At which strain along [001] under uniaxial stress does PdPtSiGe (Pm) attain a transverse strain of 0.4 %, within a tolerance of 0.1 %? Calculations with PBEsol in VASP 6.6.1 are used to answer this. Runs can be carried out at -2, -1, +1 and +2 % only.

The first run, at -2 %, gives 0.8 %. At this stage the result is too high. It is known that a crystal that is stretched in one direction usually shrinks across it. The search therefore moves to +1 %, where the calculated value is -0.4 %.

A straight line through the last two runs reaches the target at about -1.0 %. The nearest available setting is -1 %, which gives 0.4 %. This is sufficiently close to 0.4 %, and the search concludes at this point.